Finding the biaxial strain in the (001) plane at which ZrTiSi2Ge2 (F222) reaches a target strain normal to the plane

Calculations with PBE in GPAW 26.7.0 were used to determine the biaxial strain in the (001) plane at which ZrTiSi2Ge2 (F222) attains a strain normal to the plane of -0.43 %, within 0.04 %. Only the settings -1.5, -0.75, +0.75 and +1.5 % are accessible in the present set of runs.

We started at -1.5 %, which gives 0.45 %. At this stage the result was too high. It is known that a crystal that is stretched in a plane usually gets thinner across it, so -0.75 % was chosen next, giving 0.22 %. The linear estimate from the last two runs is about +1.37 %. Choosing the nearest setting, +1.5 %, gives -0.44 %. The result agrees with the target of -0.43 % within the tolerance, so the search stopped here.